At which strain along [0001] under uniaxial stress does the density of GaInSeS (P-6m2) reach 4.957 g/cm³, within 0.005 g/cm³? This was determined with PBE+D3(BJ) calculations in GPAW. Only the settings -3, -2, -1 and 0 % were accessible in the calculations.

A value of 4.848 g/cm³ is obtained in the first run, at 0 %. Because stretching a crystal usually lowers its density, a result that is too low points to -1 % as the next setting. That run gives 4.885 g/cm³. The linear estimate based on the last two runs is about -2.9 %. Running at the nearest available setting, -3 %, yields 4.954 g/cm³. This lies within the tolerance, so the search ends here.